## Which of the crystals that contain cadmium has the wanted minimum direct gap

We look for a crystal among 8 crystals that contain cadmium whose minimum direct gap is 7.5 eV, to within 0.1 eV. Candidates are calculated one by one with GLLB-SC in GPAW. All crystal structures were first relaxed with PBEsol, and the calculations were then done on those structures. Before the search, we already know the mean atomic mass of each candidate, as listed below.

| candidate | mean atomic mass (u) |
|---|---|
| ZnCdHgTe3 (Imm2) | 127 |
| CdS (rock salt) | 72 |
| ZnCdSe2 (P3m1) | 84 |
| CdAs2 (I4_122) | 87 |
| In2CdSe4 (P-42m) | 94 |
| CdGePbS4 (I-4) | 74 |
| CsCdF3 (cubic perovskite) | 60 |
| Zn2Cd4SeS5 (P3m1) | 68 |

Among crystals that contain cadmium, a higher mean atomic mass has mostly gone with a smaller minimum direct gap in earlier results. We use this to pick the next candidate.

1. The first candidate is CdS, whose minimum direct gap comes out at 2.6 eV.
2. Too low. Moving to a lower mean atomic mass, the search takes CsCdF3, at 60 u, which returns 7.5 eV.

So this is the crystal that was looked for, and no further candidates need to be checked.